Target: a maximum zone-centre phonon frequency without LO shift of 427 cm⁻¹ ± 3 cm⁻¹, sought among 9 crystals of space group P6/mmm that contain silicon. Each candidate is a separate PET-OMat-S calculation in UPET 0.3.1. Previous calculations supply the bulk modulus of each candidate, shown in the table that follows.

| candidate | bulk modulus (GPa) |
|---|---|
| LaFe3Si2 | 117.8 |
| NaRu3Si2 | 148.9 |
| Co6MoSi6 | 213.8 |
| LaPd2Si3 | 108.2 |
| GdNi2Si3 | 132.3 |
| ZrFe6Si6 | 182.6 |
| LiRu3Si2 | 154.6 |
| PrNi2Si3 | 124.3 |
| TiFe6Si6 | 178.1 |

Earlier work on crystals of space group P6/mmm that contain silicon suggests that their bulk moduli and maximum zone-centre phonon frequencies without LO shift mostly rise together, a higher bulk modulus going with a higher maximum zone-centre phonon frequency without LO shift. That guided the selection here. The first candidate is ZrFe6Si6, with a maximum zone-centre phonon frequency without LO shift of 473 cm⁻¹. With the result too high, the next choice is NaRu3Si2, which has a lower bulk modulus (148.9 GPa). The calculation gives 425 cm⁻¹. The result lies within the tolerance, which makes this the crystal being looked for.